This search looks for the strain along [1-100] under uniaxial stress giving Ca3Ag3AsP2 (P-6) a mean nearest-neighbour distance of 2.723 Å, with a tolerance of 0.002 Å. Each run is a PBEsol calculation in Quantum ESPRESSO. For reference, the available settings are -3, -2, -1 and 0 %, and no others.

At -2 % the calculation returns 2.712 Å.

-1 % was chosen next because stretching a crystal usually moves its atoms apart and the last value was too low. It comes out at 2.723 Å. Inside the tolerance, so no further runs are needed. Two runs in all.